Matching a set density within crystals of space group P4mm that contain oxygen

Which of the 12 crystals of space group P4mm that contain oxygen reaches a density of 2.784 g/cm³, within 0.200 g/cm³, follows from calculations with PET-OMat-S in UPET 0.3.1, run for one candidate at a time. Below, the table shows the mean atomic mass of each candidate, available beforehand.

```
candidate,mean atomic mass (u)
NbCoMo2O10,35.98
KNbO3,36.00
HfPbO3,86.74
KVSO2,30.82
BaYFeCuO5,47.29
FeBiSO2,65.78
CrTeO6,34.45
IrBiO3,89.84
NaNbO3,32.78
WMoP2O10,35.84
WMoO6,46.97
YbTiWO6,55.64
```

For crystals of space group P4mm that contain oxygen, earlier results link a higher mean atomic mass to a higher density in most cases. The choice of the next candidate follows this trend.

The first candidate is WMoO6. Its density is 5.455 g/cm³. Since the value lies above the target, the search picks KVSO2, whose mean atomic mass of 30.82 u is lower. It gives 2.924 g/cm³. This matches the target of 2.784 g/cm³, and the search ends after two runs.